Which number of layers brings GaTe (P6_3/mmc) to the target minimum direct gap?

We want the number of layers that brings the minimum direct gap of GaTe (P6_3/mmc) to 0.95 eV, allowing 0.05 eV either way. Calculations with PBE+D3(BJ) in GPAW 26.7.0 settle this. The workflow supports runs at 1, 2, 3 and 4 layers and at no other settings.

At 3 layers, the first run gives 1.08 eV. Too high so far. Since one run gives no direction, we add a run at 4 layers and get 0.94 eV. That falls within the tolerance, which finishes the search after two runs.